Among 13 magnesium-doped crystals, we look for one whose maximum gap near the Fermi level equals 1.399 eV within 0.100 eV. VASP calculates the maximum gap near the Fermi level at the r2SCAN level for one candidate at a time.

Earlier calculations give the distance to the site's neighbours of each candidate, as listed below.

| candidate | crystal structure | defect | mean distance to neighbours (Å) |
|---|---|---|---|
| Zn2Cd3HgS6 | Cm | Mg-doped, cell of 36 atoms | 2.432 |
| AlGaInAs3 | P3m1 | Mg-doped, cell of 24 atoms | 2.551 |
| ZnS | P6_3mc | Mg-doped, cell of 36 atoms | 2.417 |
| CsCdF3 | cubic perovskite | Mg-doped, cell of 35 atoms | 2.044 |
| LaAlO3 | Cmcm | Mg-doped, cell of 30 atoms | 1.931 |
| CdSe | zinc blende | Mg-doped, cell of 32 atoms | 2.576 |
| SiC | zinc blende | Mg-doped, cell of 54 atoms | 2.097 |
| Ga2InN3 | P6_3mc | Mg-doped, cell of 36 atoms | 2.091 |
| YScAl2N4 | P2/m | Mg-doped, cell of 32 atoms | 2.279 |
| Ga3AlN4 | P-43m | Mg-doped, cell of 32 atoms | 2.038 |
| CdTe | zinc blende | Mg-doped, cell of 32 atoms | 2.797 |
| Si4Ge | Cm | Mg-doped, cell of 30 atoms | 2.569 |
| RbLi2H3 | P-3m1 | Mg-doped, cell of 24 atoms | 2.061 |

Within magnesium-doped crystals, a larger distance to the site's neighbours mostly means a smaller maximum gap near the Fermi level, as earlier results show. This trend steers the selection.

The first candidate is Mg-doped CdTe, with a maximum gap near the Fermi level of 1.266 eV. Too low. The next choice is Mg-doped CdSe, with a smaller distance to the site's neighbours of 2.576 Å, and it returns 1.150 eV. The result for Mg-doped CdSe moves away from the target, against the rule of thumb, so distance to the site's neighbours is not the only factor. The search continues. To raise the value, we pick a crystal with a smaller distance to the site's neighbours, Mg-doped AlGaInAs3 at 2.551 Å. It gives 0.769 eV. Mg-doped AlGaInAs3 breaks the rule of thumb and moves the value away from the target. Other factors besides distance to the site's neighbours clearly matter, so the search proceeds. To raise the value, we pick a crystal with a smaller distance to the site's neighbours, Mg-doped ZnS at 2.417 Å. It gives 2.787 eV. To bring the value down, we pick a crystal with a larger distance to the site's neighbours, Mg-doped Zn2Cd3HgS6 at 2.432 Å. It gives 1.462 eV. That value meets the target, which identifies this crystal and ends the search.